Screening of crystals of space group R-3m that contain fluorine for a prescribed band gap

The search covers 10 crystals of space group R-3m that contain fluorine, with a target band gap of 5.666 eV and a tolerance of 0.300 eV. Calculations are made with WC in FLEUR MaX-R8.1, one candidate at a time. Relaxation of the crystal structures had been carried out with PBEsol in advance. For each candidate, the known mean atomic mass is given in the following table.

| candidate | mean atomic mass (u) |
|---|---|
| CsNaF2 | 48.5 |
| YOF | 41.3 |
| NaTlF2 | 66.3 |
| La2CF | 77.2 |
| KNaF2 | 25.0 |
| Na3Li2F5 | 17.8 |
| LaYCF | 64.7 |
| Y2CF | 52.2 |
| RbNaF2 | 36.6 |
| Na4LiF5 | 19.4 |

Earlier results for crystals of space group R-3m that contain fluorine show that those with a higher mean atomic mass mostly have a smaller band gap. This is used to guide the choice of candidates.

For LaYCF, the first candidate, the band gap comes out as 0.000 eV. The result is too low. KNaF2, whose mean atomic mass is lower at 25.0 u, follows and gives 6.169 eV. This is too high, so a crystal with a higher mean atomic mass is taken next: RbNaF2, with 36.6 u. It gives 5.796 eV. This matches 5.666 eV within the tolerance, so the search is concluded with this crystal.